Screening crystals of space group P31m that contain nitrogen by minimum direct gap

The task is to identify which of 12 crystals of space group P31m that contain nitrogen has a minimum direct gap within 0.10 eV of 2.33 eV, calculating the minimum direct gap with PBEsol in VASP for one candidate at a time. The table below lists the formation energy of every candidate, taken from earlier calculations.

| candidate | formation energy (eV/atom) |
|---|---|
| Al6PN5 | −1.25 |
| Al2GaB3N6 | −0.91 |
| Ga6AsN5 | −0.43 |
| Y2Ga3InN6 | −0.71 |
| B6PN5 | −0.90 |
| Ga6PN5 | −0.48 |
| Mg3Si2GeN6 | −0.81 |
| ScAl3In2N6 | −0.96 |
| YIn5N6 | −0.29 |
| ScIn5N6 | −0.31 |
| Sc2AlGa3N6 | −1.10 |
| AlIn2B3N6 | −0.32 |

Among crystals of space group P31m that contain nitrogen, a higher formation energy has mostly gone with a smaller minimum direct gap in earlier results, and the search uses this as a guide.

The first candidate is Ga6PN5, with a minimum direct gap of 1.32 eV. Below target, so the search moves to Mg3Si2GeN6, with a lower formation energy (−0.81 eV/atom), and obtains 0.92 eV. Against expectation, Mg3Si2GeN6 moves the result away from the target. The formation energy is therefore not the only factor, and further candidates follow. Since the value is below the target, the next candidate has a lower formation energy: Sc2AlGa3N6 at −1.10 eV/atom, giving 2.47 eV. A linear estimate from the last two results points to a formation energy near −1.07 eV/atom. The closest remaining candidate is ScAl3In2N6, at −0.96 eV/atom, with 2.29 eV. This crystal meets the target of 2.33 eV, and the search stops here.